From a set of 12 films that contain bismuth, a crystal with an ionisation energy of 4.562 eV, within 0.060 eV, is to be found. For this, PBE calculations in the unnamed code are carried out on one candidate after another. For each candidate, the band gap has already been calculated. The values are as follows.

```json
[
  {"candidate": "Ga5Bi2Sb3(110)", "crystal structure": "–", "film": "11 Å, Bi at the surface", "band gap (eV)": 0.312},
  {"candidate": "Al4Ga6Bi5Sb5(11-20)", "crystal structure": "–", "film": "9 Å, Bi at the surface", "band gap (eV)": 0.532},
  {"candidate": "Y2Ni2BiSb(11-20)", "crystal structure": "R3m", "film": "4.5 Å", "band gap (eV)": 0.333},
  {"candidate": "NaBiS2(11-20)", "crystal structure": "R-3m", "film": "16.3 Å", "band gap (eV)": 1.589},
  {"candidate": "KBiS2(11-20)", "crystal structure": "R-3m", "film": "10.4 Å", "band gap (eV)": 1.239},
  {"candidate": "AlBiO3(11-20)", "crystal structure": "R3c", "film": "5.4 Å", "band gap (eV)": 2.470},
  {"candidate": "Na3BiO4(100)", "crystal structure": "I-42m", "film": "5.2 Å", "band gap (eV)": 1.645},
  {"candidate": "Ge2BiSbTe5(010)", "crystal structure": "Cm", "film": "6.2 Å", "band gap (eV)": 0.844},
  {"candidate": "Bi2Sb2Te5Se(010)", "crystal structure": "Cm", "film": "8.6 Å", "band gap (eV)": 0.921},
  {"candidate": "Na6BiSb(11-20)", "crystal structure": "P-6m2", "film": "5.4 Å", "band gap (eV)": 0.408},
  {"candidate": "YSc3In3Bi2N9(010)", "crystal structure": "–", "film": "7 Å, Bi at the surface", "band gap (eV)": 0.651},
  {"candidate": "AlInBiAs(11-20)", "crystal structure": "R3m", "film": "15.6 Å", "band gap (eV)": 0.246}
]
```

Earlier results for films that contain bismuth show that those with a larger band gap mostly have a higher ionisation energy. This guides the choice of candidates.

Beginning with Al4Ga6Bi5Sb5(11-20), the calculation yields an ionisation energy of 4.209 eV. Since the value falls short of the target, the next candidate should have a larger band gap. The calculation for Ge2BiSbTe5(010), whose band gap is 0.844 eV, gives 4.583 eV. This crystal is therefore the one sought, and the search ends here.